At which biaxial strain in the (001) plane does the band gap of ZrGe3O8 (C222) reach 2.17 eV, within 0.01 eV? Calculations with PBE in CP2K 2026.2 answer this. We are restricted to the settings -0.5, 0, +0.5 and +1 %, since these are the only ones for which calculations can be run.

A first calculation at +1 % yields 2.08 eV.

Because the opening run used a setting at the end of the range and fell short, every remaining candidate lies on a single side of it. We take 0 % next and obtain 2.16 eV. The target of 2.17 eV is thus met within the tolerance, and the search ends.